Search over thickness of a film with (110) faces for a target mean nearest-neighbour distance of Ta (bcc)

At which thickness of a film with (110) faces does the mean nearest-neighbour distance of Ta (bcc) reach 2.6893 Å, within 0.0060 Å? PBEsol calculations in VASP answer this. Calculations are limited to the settings 4.6, 9.3, 13.9 and 18.6 Å.

Starting point: 18.6 Å, giving 2.8012 Å. Since the first run, at an extreme setting, came out too high, the search can only move in one direction. 13.9 Å is next and yields 2.7915 Å. The step was in the right direction but fell short. Continuing to 4.6 Å gives 2.6875 Å. The result is close enough to 2.6893 Å, and the search ends here.